The question is which biaxial strain in the (010) plane gives WMo3S8 (Imm2) a mean nearest-neighbour distance of 2.413 Å, to within 0.001 Å. I answered it with PET-OMat-S+D3(BJ) calculations in UPET. Runs are only available at -2, -1, 0, +1 and +2 %.

At 0 % the result is 2.399 Å. Stretching a crystal usually moves its atoms apart. With the current value too low, that points to +1 %, and the run there gives 2.406 Å.

A linear estimate from the last two runs points to about +2.0 %, so I ran the nearest setting, +2 %: 2.413 Å. Close enough to 2.413 Å, so that ends the search after three runs.